To determine at which biaxial strain in the (001) plane the volume per atom of ZrTiPb2O6 (Amm2) comes to 14.78 Å³ (within 0.02 Å³), we performed a series of PBE calculations with Quantum ESPRESSO 7.5. Runs can be carried out only at -2.25, -1.5, -0.75 and 0 %, with no intermediate settings.

The search starts at -0.75 % with a result of 14.59 Å³.

This falls below the target, so a second run at -1.5 % was needed to see which way to proceed, and it gives 14.77 Å³.

This value is within the tolerance, so the search ends after two runs.